## Screening of crystals that contain silicon by band gap

The band gap was to come to 8.23 eV, within 0.30 eV, for one of 11 crystals that contain silicon. The candidates were calculated singly with G0W0@PBE in VASP 6.6.1. The crystal structures had been relaxed with PBEsol beforehand.

For all candidates the mean atomic mass was known in advance:

| candidate | structure | mean atomic mass (u) |
|---|---|---|
| SiO2 | P4_2/mnm | 20.0 |
| SnSiO4 | P-6m2 | 35.1 |
| Sc2Si2O7 | C2/m | 23.5 |
| WSiO5 | Pm | 41.7 |
| SnSiO4 | I-4 | 35.1 |
| ZrSiC2 | P3m1 | 35.8 |
| SiO2 | Cc | 20.0 |
| Ti4Ni4Si3Ge | P-43m | 48.6 |
| SiGeS4 | I-4 | 38.2 |
| Si2PbC3 | P3m1 | 49.9 |
| Si5Sn | Imm2 | 43.2 |

For crystals that contain silicon, a higher mean atomic mass had mostly gone with a smaller band gap in earlier results, and this was used to decide which candidate to try.

The first candidate was Si5Sn, with a band gap of 0.80 eV. The result was too low. Next came SiO2 (P4_2/mnm), with a lower mean atomic mass of 20.0 u, which gave 8.17 eV. This was the crystal that was sought, and the search stopped after two runs.